# Selection among crystals of space group R-3c that contain oxygen by band gap

We sought, among 10 crystals of space group R-3c that contain oxygen, one with a band gap of 2.3 eV, within 0.1 eV. The band gap was calculated for one candidate at a time, using PBEsol+D3(BJ) in SIESTA.

Earlier calculations provide the volume per atom for every candidate, as given below.

| candidate | volume per atom (Å³) |
|---|---|
| MgCO3 | 9.193 |
| ZnCO3 | 9.260 |
| CdCO3 | 11.304 |
| In2O3 | 12.820 |
| MgGeO3 | 10.644 |
| MgSiO3 | 10.194 |
| LiNO3 | 9.222 |
| Ga2O3 | 9.728 |
| Al2O3 | 8.503 |
| LaAlO3 | 10.603 |

Earlier results for crystals of space group R-3c that contain oxygen show that those with a larger volume per atom mostly have a smaller band gap, and this trend guided the choice of candidates.

The first candidate, ZnCO3, gives a band gap of 3.8 eV.

Being too high, the value calls for a larger volume per atom. For MgGeO3, with 10.644 Å³, the result is 2.3 eV.

After two runs, MgGeO3 gives 2.3 eV, which meets the target of 2.3 eV.